We look for the pressure that brings the lattice parameter a of InAlN2 (P-6m2) to 3.529 Å, with a tolerance of 0.004 Å. The calculations use PET-MAD-S 1.6 as implemented in UPET. Runs are only possible at the following settings: 0, 4, 8 and 16 GPa.

At 0 GPa, the starting point, the result is 3.569 Å. It is well established that pressure usually shortens the lattice parameters. With the current value too high, the sensible next choice is 8 GPa, and it yields 3.527 Å. This meets the tolerance, and the search ends here, having taken two runs in total. If we interpolate between the runs, the point where the result equals 3.529 Å lies near 7.62 GPa.